A search over crystals of three elements for a given degree of spin polarisation near the Fermi level

Which of 9 crystals of three elements has a degree of spin polarisation near the Fermi level of 34 %, within 2 %? The degree of spin polarisation near the Fermi level is calculated for one candidate at a time, with LDA in FLEUR. The calculations use structures that had previously been relaxed with PBE. The following table gives the known mean atomic mass of every candidate.

<table>
<tr><th>candidate</th><th>structure</th><th>mean atomic mass (u)</th></tr>
<tr><td>Mn3NiTe4</td><td>C2/m</td><td>91.7</td></tr>
<tr><td>Mn3CrTe4</td><td>C2/m</td><td>90.9</td></tr>
<tr><td>Co3Ni2Pd5</td><td>Cmmm</td><td>82.6</td></tr>
<tr><td>Fe5Co3Ni2</td><td>Cmmm</td><td>57.3</td></tr>
<tr><td>CoNiMo</td><td>I4mm</td><td>71.2</td></tr>
<tr><td>FeCoNi</td><td>I4mm</td><td>57.8</td></tr>
<tr><td>CoNiRu</td><td>I4mm</td><td>72.9</td></tr>
<tr><td>CaCoO2</td><td>P4/mmm</td><td>32.8</td></tr>
<tr><td>MnCd3O4</td><td>Pm-3m</td><td>57.0</td></tr>
</table>

Since earlier results for crystals of three elements show that a higher mean atomic mass mostly comes with a lower degree of spin polarisation near the Fermi level, the candidates are chosen with this in mind. We begin with Mn3CrTe4, which gives 60 %. This is too high, so a crystal with a higher mean atomic mass is chosen next: Mn3NiTe4, with a mean atomic mass of 91.7 u. It gives 34 %. This agrees with the target of 34 % within the tolerance, which identifies the crystal sought after two runs.